**Selecting from crystals with the zinc-blende structure by maximum zone-centre phonon frequency without LO shift**

The aim is to find, among 12 crystals with the zinc-blende structure, one with a maximum zone-centre phonon frequency without LO shift of 259.5 cm⁻¹ (tolerance 20.0 cm⁻¹). Each candidate is calculated in turn with r2SCAN in VASP 6.6.1.

The table lists the bulk modulus of each candidate, taken from earlier calculations.

| candidate | bulk modulus (GPa) |
|---|---|
| MgO | 129.9 |
| GePb | 41.8 |
| GaP | 89.6 |
| CdSe | 52.0 |
| ZnTe | 49.8 |
| HgSe | 50.1 |
| GaAs | 72.5 |
| AlSb | 55.9 |
| ZnSe | 64.7 |
| CdTe | 40.6 |
| AlP | 90.9 |
| BAs | 142.3 |

Among crystals with the zinc-blende structure, a higher bulk modulus has mostly gone with a higher maximum zone-centre phonon frequency without LO shift in earlier results. The choice follows this. Starting with ZnTe, the maximum zone-centre phonon frequency without LO shift comes out as 177.4 cm⁻¹. Below the target, hence ZnSe next, whose bulk modulus of 64.7 GPa is higher. Result: 204.0 cm⁻¹. By a straight line through the last two results, the target lies at a bulk modulus of about 95.8 GPa. The closest remaining crystal, AlP (90.9 GPa), gives 438.8 cm⁻¹. From a straight line through the last two points, the bulk modulus should be near 70.9 GPa. We choose GaAs, with 72.5 GPa, and obtain 264.7 cm⁻¹. The target, 259.5 cm⁻¹, is met within tolerance, so the search ends with this crystal after four runs.